We have 8 crystals that contain tin to choose from. We want one with a minimum direct gap of 1.5 eV, give or take 0.1 eV. Each candidate is calculated in turn with r2SCAN in VASP 6.6.1. The crystal structures were relaxed beforehand with a different method, PBEsol.

We do not need to calculate the mean atomic mass. It is known for all candidates:

\begin{tabular}{lr}
\hline
candidate & mean atomic mass (u) \\
\hline
Sr2ZrSnO6 (Amm2) & 48.12 \\
Cd2SiSnO6 (R3) & 46.76 \\
SiGeSnN4 (Pm) & 39.35 \\
Mn2SnS4 (Cmmm) & 50.98 \\
SnPb4Te4Se (R3m) & 153.69 \\
CdSnS2 (R3m) & 73.81 \\
HfSiSnO6 (P1) & 46.81 \\
Cs2SnPbI6 (P4/m) & 135.31 \\
\hline
\end{tabular}

We can lean on earlier results for crystals that contain tin. In those, crystals with a higher mean atomic mass mostly had a smaller minimum direct gap. The choice follows this trend.

We begin with Sr2ZrSnO6 and get 3.8 eV. This is too high, so we go to a crystal with a higher mean atomic mass. That is Cs2SnPbI6, with 135.31 u. Its result is 1.0 eV. We are below the target. So we look for a lower mean atomic mass. CdSnS2, at 73.81 u, gives 1.5 eV. The search is over after three runs: this crystal is the one we were looking for.